Out of 12 crystals of space group R-3m, one is sought whose volume per atom equals 23.26 Å³ within 0.70 Å³. The volume per atom is computed candidate by candidate with PBEsol in SIESTA. The table below lists the candidates together with their mean atomic mass, which is already known.

```
candidate    mean atomic mass (u)
GeSb2Te2Se2                   104
ZnPd3                          96
MnO                            35
Mg2InN                         44
Li9P2N                         12
HfNbO4                         56
In4Se3                         99
NaN3                           16
GaCuSe2                        73
SrNiF6                         33
RbLuTe2                       129
As                             75
```

Earlier results for crystals of space group R-3m show that a higher mean atomic mass mostly goes with a larger volume per atom. This trend guides the choice of candidates.

1. RbLuTe2 is calculated first. The result is 34.88 Å³.
2. The value exceeds the target, so the search moves to a lower mean atomic mass. The next candidate, GaCuSe2, has 73 u. It yields 22.93 Å³.

With 22.93 Å³, GaCuSe2 meets the target. The search ended after two runs.